Using PBEsol in the unnamed plane-wave code, the maximum zone-centre phonon frequency without LO shift is calculated for candidates from 16 crystals of space group R3m in turn until one lies within 20.00 cm⁻¹ of 189.37 cm⁻¹.

Earlier calculations provide the bulk modulus of all candidates. They are collected in the table below.

```
candidate   bulk modulus (GPa)
GaBP2                      111
Cd5TeSeS3                   54
TiMoN                      244
Ti2Pt2SiGe                 173
MoSiC2                     224
Al5As3P2                    78
AlGa3InN5                  175
Cd2SbCl                     28
WSiC2                      234
NbWC                       274
AlGa4As5                    70
Cs4CdAsP                    13
GaInBiAs                    48
InHgPSe                     59
MgGaInO4                   159
Ga3In2Sb5                   47
```

The choice is guided by earlier results for crystals of space group R3m: a higher maximum zone-centre phonon frequency without LO shift is mostly found where the bulk modulus is higher.

Starting with NbWC, the result is 679.76 cm⁻¹. The value exceeds the target, so the search moves to a lower bulk modulus. Al5As3P2, at 78 GPa, gives 448.64 cm⁻¹. To bring the value down, Cd2SbCl is calculated next, with a lower bulk modulus of 28 GPa. It yields 180.33 cm⁻¹. This crystal meets the target, which ends the search.